Among 12 crystals of space group I-4m2, we look for one with a formation energy of −2.78 eV/atom, to within 0.08 eV/atom. Each candidate is calculated in turn with MACE-MPA-0, using MACE 0.3.16.

Before choosing, we list the mean nearest-neighbour distance of each candidate, which earlier calculations have already provided.

```
candidate     mean nearest-neighbour distance (Å)
In3SbP2                                    2.6454
Al3SbAs2                                   2.5160
Ta2Al3N3O4                                 1.9885
Si2Pb3C                                    2.5222
Sc2GeTe4                                   2.9204
Mg2Zn3O5                                   1.9956
AlCuAg2                                    2.7780
LaTaSiGeO8                                 1.8068
ZnGaCuIr                                   2.6550
SmGa2FeNi                                  2.5695
ScAl2Ga4InN8                               1.9568
Hg5TeS4                                    2.6386
```

Earlier results for crystals of space group I-4m2 show that those with a larger mean nearest-neighbour distance mostly have a higher formation energy, and this guides the choice. Our first choice is Mg2Zn3O5. The result is −2.04 eV/atom. Too high. The next candidate, LaTaSiGeO8, has a smaller mean nearest-neighbour distance of 1.8068 Å and gives −2.73 eV/atom. That matches the target of −2.78 eV/atom, so this crystal is the one sought.